### How the biaxial strain in the (100) plane can be chosen to give ZnSiO3 (Imm2) a required strain normal to the plane

The task is to find the biaxial strain in the (100) plane at which ZnSiO3 (Imm2) has a strain normal to the plane of -0.6 %, allowing a deviation of 0.1 %. To do so, we perform calculations with PBEsol in VASP 6.6.1. Only the settings -2.4, -1.2, +1.2 and +2.4 % are available for the calculations.

At +2.4 %, the calculated value is -1.0 %. The current value is too low. From physics we expect the following: a crystal that is stretched in a plane usually gets thinner across it. Following this, we continue with +1.2 % and obtain -0.6 %. The result meets the target of -0.6 % within the tolerance, and no further runs are needed.